Using PET-MAD-S 1.6 in UPET, I compute the maximum zone-centre phonon frequency without LO shift of one candidate after another among 11 crystals of space group Im-3m until one is at 254.02 cm⁻¹ to within 7.00 cm⁻¹. Listing the bulk modulus of each candidate, taken from calculations done before:

```
candidate  bulk modulus (GPa)
Cs3RbBr4                 13.8
Lu3ScAg4                 72.1
Nb3W5                   184.8
Cs4ZnCl6                 13.2
Ga3Ir4Si                203.9
Ta7Nb                   131.5
TiV3Rh12                232.9
Ta3W5                   197.0
ZrV3Rh12                231.0
Cs3RbI4                  12.2
Ti3W5                   207.5
```

Earlier results for crystals of space group Im-3m show that those with a higher bulk modulus mostly have a higher maximum zone-centre phonon frequency without LO shift. I use this to choose the next candidate.

The first candidate is Ta7Nb, and its maximum zone-centre phonon frequency without LO shift comes out as 171.58 cm⁻¹. Too low. I moved to TiV3Rh12, whose bulk modulus is higher (232.9 GPa), and got 255.47 cm⁻¹. This is within tolerance, so the search ends here after two runs.